**Screening of crystals of space group Cm for a target maximum zone-centre phonon frequency without LO shift**

Which of 11 crystals of space group Cm has a maximum zone-centre phonon frequency without LO shift of 457.19 cm⁻¹, to within 20.00 cm⁻¹, is determined by calculating one candidate after another with MACE-MPA-0+D3(BJ) in MACE.

Values of bulk modulus from earlier calculations are given below for all candidates.

```
candidate     bulk modulus (GPa)
Mo3SeS5                       75
LuGa3O6                      138
MgBeCd2Te4                    46
GaB3PN3                       83
AlGa3In2N6                   153
Mg2Al3GaO8                   177
Zn5Te3Se2                     55
Bi3Sb3Te5Se4                  33
Y7AlN8                       116
W3Se2S4                       61
Pt2SnSe3S3                    51
```

The choice of the next candidate was guided by earlier results for crystals of space group Cm, according to which the maximum zone-centre phonon frequency without LO shift mostly rises with the bulk modulus.

1. The calculation for GaB3PN3, chosen as the first candidate, gives 1049.89 cm⁻¹.
2. This result is too high, so a crystal with a lower bulk modulus is taken next: Bi3Sb3Te5Se4, with a bulk modulus of 33 GPa. It gives 180.41 cm⁻¹.
3. A linear estimate from the two most recent results points to a bulk modulus of about 49 GPa. The nearest remaining candidate is Pt2SnSe3S3, with 51 GPa, for which 326.14 cm⁻¹ is obtained.
4. Based on a straight line through the last two values, the target lies at a bulk modulus of approximately 67 GPa. The closest candidate not yet calculated is W3Se2S4, at 61 GPa, and its result is 412.35 cm⁻¹.
5. A straight line through the last two results places the target at a bulk modulus of about 66 GPa. Of the remaining candidates, Mo3SeS5 (75 GPa) comes closest and gives 470.38 cm⁻¹.

This crystal is thus the one sought, and no further candidates were calculated. In total, five runs were made.